# Worked example: which pressure yields the wanted minimum optical phonon frequency for As2H2C9S2Cl2 (P-1)

The task is to find the pressure that brings the minimum optical phonon frequency of As2H2C9S2Cl2 (P-1) to 38.6 cm⁻¹, within 0.8 cm⁻¹. Each run is a calculation with r2SCAN+D3(BJ) in the unnamed code. Only the settings 0, 0.5, 1 and 2 GPa are available for the calculations.

We begin at 0 GPa. The result is 29.7 cm⁻¹.

A first result below the target at the outermost setting leaves only one direction open. The search therefore turns to 0.5 GPa and finds 34.4 cm⁻¹.

A linear estimate from the last two runs gives about 0.95 GPa. The nearest setting we can use is 1 GPa. There the value is 38.2 cm⁻¹.

The value matches the target within the tolerance. The search is complete after three runs.